At which biaxial strain in the (10-10) plane does the density of MoSiC2 (P3m1) reach 5.151 g/cm³, within 0.010 g/cm³? Calculations with r2SCAN in the unnamed code are used to answer this question. Calculations are available only at the following settings: 0, +1, +2 and +3 %.

At +3 %, the starting point, the calculation returns 5.082 g/cm³. It is well established that stretching a crystal usually lowers its density. As the current result was too low, the setting +2 % was the sensible next choice, and it returned 5.151 g/cm³. The result falls within the tolerance, which concludes the search.